The task is to find, among 10 crystals of space group Cm that contain phosphorus, the one with an effective hole mass of 0.12 mₑ within 0.01 mₑ. Calculations with r2SCAN in the unnamed code treat the candidates one by one. The table below lists the minimum direct gap for each candidate, taken from earlier calculations.

```
candidate    minimum direct gap (eV)
Ga4SbAs2P                        0.4
AlGa3P2N2                        0.8
AlGa4Sb3AsP                      0.8
Ga5BP6                           1.9
Al3Ga5As4P4                      1.9
Al3In5As4P4                      1.1
AlGa2In3P6                       1.5
Al6SbAs3P2                       1.9
Al5As4P                          2.3
Ga3In4AsP6                       1.2
```

For crystals of space group Cm that contain phosphorus, earlier results link a larger minimum direct gap to a larger effective hole mass in most cases. The choice of the next candidate follows this trend. Starting with Al6SbAs3P2, the search obtains 0.33 mₑ. That is too high, so the next candidate has a smaller minimum direct gap: AlGa4Sb3AsP, with a minimum direct gap of 0.8 eV. It gives 0.13 mₑ. This matches the target of 0.12 mₑ, and the search ends after two runs.